### Finding a chosen lattice parameter c in one of the crystals with the rutile structure

The task is to find a crystal with a lattice parameter c of 2.6522 Å, within 0.0700 Å, among 10 crystals with the rutile structure. Calculations run one by one with AM05 in SIESTA 5.4.2.

Candidates and their known mean atomic mass:

| candidate | mean atomic mass (u) |
|---|---|
| SiO2 | 20.03 |
| MnF2 | 30.98 |
| FeF2 | 31.28 |
| SnBr2 | 92.84 |
| PbBr2 | 122.34 |
| FeCl2 | 42.25 |
| SrBr2 | 82.48 |
| MgF2 | 20.77 |
| CaBr2 | 66.63 |
| ZrO2 | 41.07 |

Known trend for crystals with the rutile structure: mean atomic mass and lattice parameter c mostly rise together. The choice of candidates follows this. The first candidate is SrBr2. Its lattice parameter c comes out as 4.6978 Å. The result is above the target. SiO2 has a lower mean atomic mass (20.03 u) and is tried next. It gives 2.6826 Å. This is the crystal the search was for. The search ends.